**The effective electron mass of crystals of space group R-3m that contain carbon: picking a crystal that meets a target**

Let us find, among 9 crystals of space group R-3m that contain carbon, one whose effective electron mass is 0.280 mₑ within 0.030 mₑ. We calculate the candidates one by one with PBEsol in Quantum ESPRESSO.

For each candidate, the band gap is known from earlier calculations and is shown in the table.

| candidate | band gap (eV) |
|---|---|
| K2CaC2O6 | 4.427 |
| CaCN2 | 3.533 |
| SrCN2 | 3.190 |
| Al2CO | 0.602 |
| CdCN2 | 2.242 |
| Rb2MgC2O6 | 4.203 |
| GeC | 0.419 |
| Li6SeC | 0.310 |
| ZnCN2 | 1.987 |

This trend holds for crystals of space group R-3m that contain carbon in earlier results: a larger band gap mostly comes with a larger effective electron mass. It helps us decide which candidate to try.

First up is CaCN2, with a result of 0.604 mₑ.

That's above the target. Next is ZnCN2, whose band gap is smaller at 1.987 eV, and it gives 0.693 mₑ.

The value for ZnCN2 went the wrong way. This shows that the band gap is only a rough guide. Since the result exceeds the target, the next candidate has a smaller band gap. This is GeC (0.419 eV), which gives 0.300 mₑ.

That matches the target of 0.280 mₑ, so the search ends with this crystal.